PET-OMAD-S calculations in UPET are run one candidate at a time to find which of 12 crystals of space group P-3m1 has an isotopically pure lattice thermal conductivity at 300 K of 20.55 W/(m K), within 0.30 W/(m K). Earlier calculations give the transverse speed of sound for each candidate, as listed below.

| candidate | transverse speed of sound (km/s) |
|---|---|
| SrMg2Sb2 | 2.4 |
| Sc2GaN3 | 4.4 |
| CaZn2As2 | 2.6 |
| Sc2InN3 | 4.4 |
| Sr2CaTe3 | 2.2 |
| Sr2CaSe3 | 2.5 |
| BaMg2As2 | 2.8 |
| CaMg2As2 | 3.2 |
| SrMg2As2 | 3.0 |
| Sc2AlN3 | 5.9 |
| Ca2MgS3 | 3.9 |
| Ca2MgSe3 | 2.9 |

Guiding the choice here is a trend from earlier results for crystals of space group P-3m1, in which a higher transverse speed of sound mostly comes with a higher isotopically pure lattice thermal conductivity at 300 K. For the first candidate, Ca2MgSe3, the result is 6.67 W/(m K). Since the result is too low, Sc2GaN3 is chosen for its higher transverse speed of sound (4.4 km/s). It gives 10.26 W/(m K). Sc2AlN3 follows, as its transverse speed of sound of 5.9 km/s is higher and the last result was too low. The result is 20.44 W/(m K). This is within the tolerance of the target, so this crystal is the one sought.